With LDA in SIESTA, 12 crystals that contain molybdenum are calculated one at a time until a formation energy within 0.050 eV/atom of -2.413 eV/atom is found. The table below lists the mean nearest-neighbour distance of each candidate, taken from earlier calculations.

```json
[
  {"candidate": "HfTiW2Mo2 (Imm2)", "mean nearest-neighbour distance (Å)": 2.7569},
  {"candidate": "WMoSe4 (Pm)", "mean nearest-neighbour distance (Å)": 2.5401},
  {"candidate": "Cu7Mo6 (R-3m)", "mean nearest-neighbour distance (Å)": 2.4485},
  {"candidate": "NbCoMo (Ima2)", "mean nearest-neighbour distance (Å)": 2.4861},
  {"candidate": "TiMo3N4 (R-3m)", "mean nearest-neighbour distance (Å)": 2.1088},
  {"candidate": "Mo2SiC (R-3m)", "mean nearest-neighbour distance (Å)": 2.2398},
  {"candidate": "V2MoSnO8 (Immm)", "mean nearest-neighbour distance (Å)": 1.9386},
  {"candidate": "WMo (P2_1/m)", "mean nearest-neighbour distance (Å)": 2.7045},
  {"candidate": "MoSnSe4 (P-6m2)", "mean nearest-neighbour distance (Å)": 2.6452},
  {"candidate": "WMoGe2 (P2_1)", "mean nearest-neighbour distance (Å)": 2.4784},
  {"candidate": "WMoN2 (P-3m1)", "mean nearest-neighbour distance (Å)": 2.1411},
  {"candidate": "WMo3Se2S6 (Cm)", "mean nearest-neighbour distance (Å)": 2.4113}
]
```

For crystals that contain molybdenum, previous results show that the formation energy is mostly higher where the mean nearest-neighbour distance is larger. The next candidate is chosen with this in mind.

The search starts with WMo, which gives -0.004 eV/atom. Too high. Moving to a smaller mean nearest-neighbour distance, the search takes V2MoSnO8, whose mean nearest-neighbour distance is 1.9386 Å, and obtains -2.378 eV/atom. This crystal is therefore the one sought, and no further candidates are examined.